**Working out the strain along [110] under uniaxial stress needed for a given Fermi velocity in Ti2Ag (I4/mmm)**

The question was at which strain along [110] under uniaxial stress the Fermi velocity of Ti2Ag (I4/mmm) would reach 3.496 ×10⁵ m/s, within 0.020 ×10⁵ m/s, and we answered it with LDA calculations in CP2K. Only the settings -1.5, 0, +1.5 and +3 % are admissible for the calculations.

At −1.5 %, the starting point, the calculation gave 3.268 ×10⁵ m/s. That first run, at the outermost setting, gave a value that was too low. Nothing lay past it, so we went the other way to +1.5 %, and the result was 3.500 ×10⁵ m/s. That fell inside the tolerance, and we were done after two runs. By interpolation between the runs, the setting for exactly 3.496 ×10⁵ m/s was about +1.45 %.